Among 11 crystals that contain zirconium, a crystal with a longitudinal speed of sound of 6.4 km/s, within 0.1 km/s, was sought. Candidates were calculated one after another with PBE in VASP 6.6.1. For all candidates, the mean atomic mass had already been established. It is listed below.

| candidate | structure | mean atomic mass (u) |
|---|---|---|
| ZrTaGe2 | Pmmm | 104.36 |
| BaCaZr2O6 | Fm-3m | 45.59 |
| ZrSO | P2_13 | 46.43 |
| ZrCdCu2 | Heusler | 82.68 |
| CeZr3O8 | Pm-3m | 45.15 |
| Zr3HfN4 | Pm-3m | 63.52 |
| Zr2SnPbO6 | P4/mmm | 60.44 |
| ZrIr3 | Cu3Au type | 166.97 |
| NaLaZr2O6 | P4/mmm | 44.03 |
| ZrMoSi2 | R-3m | 60.84 |
| Zr4Co4Sb3As | P-43m | 86.74 |

In selecting candidates, I relied on the trend found earlier for crystals that contain zirconium: those with a higher mean atomic mass mostly showed a lower longitudinal speed of sound. For the first candidate, BaCaZr2O6, the calculation gave a longitudinal speed of sound of 7.2 km/s. This was too high, so a crystal with a higher mean atomic mass was tried next: ZrCdCu2, with a mean atomic mass of 82.68 u. It gave 4.7 km/s. The last two results, joined by a straight line, pointed to a mean atomic mass of about 57.46 u. The nearest remaining candidate, Zr2SnPbO6 with 60.44 u, gave 6.1 km/s. To bring the value up, the search moved to a lower mean atomic mass: ZrSO, with 46.43 u, gave 6.4 km/s. The search therefore ended with this crystal, which came within the tolerance of the target.